We want the biaxial strain in the (0001) plane at which WS2 (P6_3/mmc) has a band gap of 0.88 eV, to within 0.03 eV. To find it we run HSE06 in VASP at several settings. Before these calculations, all structures had been relaxed with PBE+D3(BJ). The setup allows runs at 0, +1.5, +3 and +4.5 % and at nothing in between.

At +3 % the result is 1.16 eV. That is too high, and a single run does not tell us which way to go, so we make a second run at +1.5 %. It gives 1.41 eV. A straight line through the last two runs reaches the target at about +4.7 %. The nearest setting we can use is +4.5 %, and it gives 0.89 eV. That meets the target of 0.88 eV within the tolerance, so no further runs are needed.

All runs from the steps above are gathered here in order of execution.

```
strain (%),band gap (eV)
3,1.16
1.5,1.41
4.5,0.89
```